Among 13 bismuth-doped crystals, one with a change in volume per atom of 2.98 % within 0.20 % is the goal. We compute the change in volume per atom candidate by candidate with PBEsol in VASP 6.6.1. Earlier calculations give the distance to the site's neighbours of each candidate, as the table below lists.

| candidate | crystal structure | defect | mean distance to neighbours (Å) |
|---|---|---|---|
| Si3Ge2C | P3m1 | Bi-doped, cell of 24 atoms | 2.5758 |
| Cs4Au7Sn2 | R-3m | Bi-doped, cell of 26 atoms | 2.8250 |
| In4SeS3 | Pm | Bi-doped, cell of 32 atoms | 2.8788 |
| Cd3TeSeS | P3m1 | Bi-doped, −1.5% biaxial strain in the (0001) plane, cell of 24 atoms | 2.8122 |
| IrRuO4 | P-42_1m | Bi-doped, cell of 24 atoms | 2.1465 |
| Cu2ZnSnS4 | I-42m | Bi-doped, cell of 32 atoms | 2.6237 |
| TaNbW2C4 | P3m1 | Bi-doped, cell of 32 atoms | 2.4113 |
| Y3ScO6 | R3 | Bi-doped, cell of 30 atoms | 2.3713 |
| Zr3HfO8 | Pmm2 | Bi-doped, cell of 24 atoms | 2.1952 |
| Si | R-3m | Bi-doped, +1% biaxial strain in the (111) plane, cell of 32 atoms | 2.6433 |
| Hf2Nb2CN3 | Pm | Bi-doped, cell of 32 atoms | 2.3741 |
| SnPbTeSe | R3m | Bi-doped, cell of 28 atoms | 3.1245 |
| Ti3CrN4 | Pm-3m | Bi-doped, cell of 32 atoms | 2.2668 |

Earlier results indicate that, within bismuth-doped crystals, the change in volume per atom is mostly smaller where the distance to the site's neighbours is larger. This trend guides the selection. First in line is Bi-doped Ti3CrN4, with a calculated change in volume per atom of 5.32 %. Since the value is too high, the search moves to Bi-doped Si, whose distance to the site's neighbours is larger at 2.6433 Å. Its result is 0.77 %. A straight line through the last two results puts the target at a distance to the site's neighbours of about 2.4604 Å. Of the candidates left, Bi-doped TaNbW2C4 comes nearest with 2.4113 Å, and it gives 3.08 %. This crystal is the one the search looks for, so the search ends.